Calculations with PBE in VASP 6.6.1 were run on 10 crystals of space group Cmc2_1, one at a time, to find one whose band gap reached 1.3 eV within 0.1 eV. The calculations started from structures already relaxed with PBEsol.

The mean atomic mass of each candidate was already known:

| candidate | mean atomic mass (u) |
|---|---|
| Ba2YGaS5 | 66 |
| NbSbO5 | 42 |
| Zr3N2O3 | 44 |
| Si2N2O | 20 |
| Li2S3 | 22 |
| NiAs | 67 |
| Rb2Se3 | 82 |
| Si2As2O | 44 |
| Ti2SeN2 | 41 |
| Si2P2O | 27 |

Previous results for crystals of space group Cmc2_1 had shown that the band gap was mostly smaller where the mean atomic mass was higher. This was used to pick candidates.

First candidate: Ti2SeN2. Its band gap came out as 0.9 eV. Result too low. Moved to a lower mean atomic mass with Si2P2O (27 u): 1.3 eV. That matched the target of 1.3 eV within the tolerance, and the search among crystals stopped here.